The mean nearest-neighbour distance of LuMn4Al8 (I4/mmm) is to be brought to 2.513 Å, within 0.002 Å, by choice of the pressure. Runs at several settings are calculated with r2SCAN in VASP. Runs may be carried out at 0, 2, 4 and 8 GPa, and at no other settings.

A first run at 0 GPa gives 2.553 Å. Because pressure usually brings the atoms closer together, a value that is too high indicates on which side the next setting should lie. The setting 4 GPa was taken and yielded 2.532 Å. The last two runs are joined by a straight line, which meets the target at about 7.6 GPa. The nearest setting, 8 GPa, gives 2.514 Å. The target of 2.513 Å is reached within the tolerance. No further settings were tried.